### Matching a target density of MgZn4O5 (P3m1) through adjustment of the biaxial strain in the (0001) plane

For MgZn4O5 (P3m1), the biaxial strain in the (0001) plane is to be found at which the density equals 5.114 g/cm³ within 0.005 g/cm³. To this end, a series of calculations is performed in VASP with PBEsol. Runs were possible at -1, -0.5, 0, +0.5 and +1 % only, and the discussion below is confined to these settings.

At 0 %, the initial calculation yields a value of 5.124 g/cm³. At +1 %, the calculation gives 5.077 g/cm³. This setting was selected because the preceding value was too high and because stretching a crystal usually lowers its density. The target therefore lies between the results at 0 % and +1 %, so the next calculation is made at +0.5 %, between these two settings. It gives 5.100 g/cm³. A linear interpolation between the results for 0 % and +0.5 % suggests that the target of 5.114 g/cm³ would be reached at approximately +0.21 %. These two settings are neighbours, however, and neither yields a result within the tolerance, so the search ends without a match. The closer of them is 0 %, with 5.124 g/cm³.